The target is a volume per atom of 10.45 Å³ for ErHfC4 (Pmmm), with a tolerance of 0.01 Å³. The setting varied is biaxial strain in the (010) plane. Each run is a PET-OMat-S calculation in UPET. The choice of setting is limited to 0, +0.5, +1 and +1.5 %.

The first run, at 0 %, gives 10.32 Å³. The value so far is too low. It is known that stretching a crystal usually gives it more volume. The next setting is therefore +0.5 %. It gives 10.39 Å³. A linear estimate from the last two runs puts the target near +0.93 %. The run is made at +1 %, the closest available setting. The result is 10.45 Å³. The search ends here, after three runs. The result is within the tolerance.